Finding the pressure at which HfTa3Si4 (Pmmm) reaches a given lattice parameter a

The task is to determine at which pressure the lattice parameter a of HfTa3Si4 (Pmmm) comes to 3.569 Å within 0.005 Å. Each run is a PBEsol calculation in the unnamed plane-wave code. Only the settings 0, 5, 10 and 20 GPa are open to calculation, so the search proceeds over this list alone.

At 20 GPa, the starting point, the result is 3.504 Å. At this stage the value is too low. It is known that pressure usually shortens the lattice parameters, and so the setting 10 GPa should bring the value closer to the target. The run gives 3.548 Å. A linear estimate from the last two points puts the target at roughly 5.2 GPa, so the next run is at 5 GPa, the nearest setting we can use. It yields 3.572 Å. The result is within the tolerance of the target, so we stop here, having made three runs.